The aim was to identify the biaxial strain in the (10-10) plane at which Ti2AlN (P6_3/mmc) has a mean nearest-neighbour distance of 2.2497 Å, within 0.0009 Å. To this end, PBEsol calculations were carried out with the unnamed plane-wave code. No runs are possible at settings other than -1, -0.5, 0, +0.5 and +1 %.

A value of 2.2521 Å resulted from the initial run at +0.5 %. The value obtained so far was too high. Since stretching a crystal usually moves its atoms apart, the search moved to -0.5 %, which gave 2.2426 Å. Since the target is bracketed by the runs at -0.5 % and +0.5 %, a run at 0 %, between the two, was performed, yielding 2.2498 Å. This is within the tolerance, and the search was therefore ended. Exactly 2.2497 Å would be reached at approximately -0.007 %, as estimated by interpolation between the runs.